### BiCl3 (ReO3 type): steering its minimum direct gap with the biaxial strain in the (001) plane

Which biaxial strain in the (001) plane brings the minimum direct gap of BiCl3 (ReO3 type) to 0.83 eV, give or take 0.02 eV? Runs with PBE+D3 in GPAW settle it. The atomic positions and cell shapes were taken from PBEsol relaxations done beforehand. The available runs cover -2, -1, 0, +1 and +2 % and nothing in between.

The first run, at 0 %, gives 1.09 eV. The result lies above the target, and one run cannot tell whether to raise or lower the setting. A second run at +1 % probes this and gives 1.11 eV.

The value moved away from the target. We turn around and try −2 %, which gives 0.82 eV. This lies close enough to the target to end the search.